### Determination of the biaxial strain in the (0001) plane that sets the density of AlN (wurtzite)

This search looks for the biaxial strain in the (0001) plane that gives AlN (wurtzite) a density of 3.104 g/cm³, allowing 0.008 g/cm³. All runs are done in GPAW 26.7.0 with PBEsol. Only the settings 0, +1.5, +3 and +4.5 % are accessible to the calculations.

Starting point: 0 %, with a result of 3.231 g/cm³. +1.5 % is chosen next because the value so far is too high and stretching a crystal usually lowers its density. It gives 3.166 g/cm³.

Fitting a straight line to the last two results puts the target near +2.9 %. The run is made at +3 %, the nearest available setting, and gives 3.109 g/cm³. This is within the tolerance of the target, and the search stops after three runs.

For reference, the runs described above are listed below in order of execution.

```
strain (%)	density (g/cm³)
0	3.231
1.5	3.166
3	3.109
```